Target: density of states near the Fermi level of 0.392 states/eV per atom, tolerance 0.020 states/eV per atom, among 12 crystals of space group R3m. Density of states near the Fermi level is computed per candidate, using PBE in PySCF. Before this step, each structure was relaxed with PBEsol.

Available beforehand: mean atomic mass for every candidate.

| candidate | mean atomic mass (u) |
|---|---|
| TaGe2Sb | 111.99 |
| In2BiP | 117.40 |
| SnGeSiC | 57.86 |
| In2SbP | 95.59 |
| GeSnPCl | 64.44 |
| AlInSbP | 73.63 |
| SiPbSb2 | 119.70 |
| ZrSnTe3 | 118.55 |
| SiPbBi2 | 163.31 |
| SiPbAs2 | 96.28 |
| CdGeAsP | 72.73 |
| CdSnAsP | 84.25 |

For crystals of space group R3m, a higher mean atomic mass has mostly gone with a higher density of states near the Fermi level in earlier results. That trend steers the selection. First candidate: In2SbP. Density of states near the Fermi level: 0.049 states/eV per atom. The result is below target, so SiPbBi2, with a higher mean atomic mass of 163.31 u, is next. It gives 0.405 states/eV per atom. This crystal meets the target within tolerance. The search stops here.